# Finding the biaxial strain in the (001) plane that gives ZrN (rock salt) the wanted product of resistivity and mean free path

The product of resistivity and mean free path of ZrN (rock salt) should come to 6.536 ×10⁻¹⁶ Ω m², within 0.008 ×10⁻¹⁶ Ω m². I searched for the biaxial strain in the (001) plane that does this, using r2SCAN in the unnamed plane-wave code. We can only run it at -2.25, -1.5, -0.75 and 0 %.

The first run, at 0 %, gave 6.658 ×10⁻¹⁶ Ω m².

My first run was at an end of the range. The value came out too high. That leaves settings on one side only, so I moved to −0.75 %. It gives 6.633 ×10⁻¹⁶ Ω m².

The step helped but fell short. So I went further, to −2.25 %. That gave 6.492 ×10⁻¹⁶ Ω m².

A straight line through the last two runs reaches the target at about −1.78 %. The nearest available setting is −1.5 %. It gave 6.539 ×10⁻¹⁶ Ω m².

This lies within the tolerance of the target. The search took four runs.